The task was to find, by calculation with PBE in VASP 6.6.1, the strain along [111] under uniaxial stress at which AlB3N4 (P-43m) has a band gap of 3.54 eV within 0.01 eV. I should say that runs are possible at 0, +1.5, +3 and +4.5 % and at nothing in between.

The first run was at 0 %, with a result of 3.60 eV. Next comes +1.5 %, with a result of 3.54 eV. The reason for this choice is that the first run, at an end of the available settings, gave a value that was too high, which leaves only one side open. That meets the target within the tolerance, so there was no need to go further. In all, the search used two runs.